We now ask which of 13 crystals of space group Cmmm has a formation energy of -1.095 eV/atom, within 0.100 eV/atom. The formation energy is calculated with TM in VASP, one candidate at a time. From earlier calculations, the mean nearest-neighbour distance of each candidate is already known. The values are listed below.

```
candidate   mean nearest-neighbour distance (Å)
Hg4TeSe3                                   2.87
NiCu3                                      2.49
Sc2AlInN4                                  2.17
Ti4CN                                      2.09
Cu3Ag                                      2.62
Cu3Rh                                      2.56
YSc2InN4                                   2.31
Sn4TeSe3                                   2.99
Sr4WMoO8                                   2.13
Pb4TeSe3                                   3.08
ScWO4                                      1.98
Hf4CN                                      2.24
ZrTaCo4Si4                                 2.33
```

For crystals of space group Cmmm, earlier results suggest a simple trend: the mean nearest-neighbour distance and the formation energy tend to rise together, so a larger mean nearest-neighbour distance mostly means a higher formation energy. We let this trend guide the search.

We begin with NiCu3, which gives 0.008 eV/atom. We are above the target, and a crystal with a smaller mean nearest-neighbour distance comes next: Ti4CN, at 2.09 Å. Its result is -1.064 eV/atom. With -1.064 eV/atom, Ti4CN meets the target of -1.095 eV/atom. In total, two runs were needed.